# Searching crystals that contain tin for a chosen formation energy

Out of 16 crystals that contain tin, which one comes to a formation energy of −1.0653 eV/atom, within 0.1000 eV/atom? We check the candidates one after another with r2SCAN in VASP. Earlier calculations already give the mean nearest-neighbour distance of each candidate, as listed below.

\begin{tabular}{lrr}
\hline
candidate & structure & mean nearest-neighbour distance (Å) \\
\hline
Ag3Sn4 & Amm2 & 2.97 \\
ZnSnO2 & C2/m & 2.09 \\
SiGe2SnO8 & P-1 & 1.84 \\
GaSnCl5 & Immm & 2.41 \\
SiSn & NiAs type & 2.83 \\
ZnCdSn2As4 & I-4 & 2.54 \\
GeSn & P-3m1 & 2.63 \\
Pt2SiSn & Pmn2\_1 & 2.54 \\
Cd7Sn & P4/mmm & 3.12 \\
Mg2ZrSnO6 & Fm-3m & 2.17 \\
HfTiSn2O6 & Fm-3m & 2.14 \\
Zr3SnPb2O9 & P4/mmm & 2.25 \\
MnTl4SnF12 & R-3m & 2.14 \\
AgSn3 & Cmmm & 3.23 \\
ZnSnO3 & R32 & 2.03 \\
CaSnB2O6 & R-3 & 1.55 \\
\hline
\end{tabular}

Previous results give us a rule of thumb for crystals that contain tin. When their mean nearest-neighbour distance is larger, their formation energy is mostly higher too, and this guides the choice.

The first candidate is ZnSnO3, with a formation energy of −1.7453 eV/atom.

Since the value falls short, we look for a larger mean nearest-neighbour distance and choose GaSnCl5, with 2.41 Å. Its result is −1.0690 eV/atom.

That matches the target of −1.0653 eV/atom, so this crystal is the one the search was after.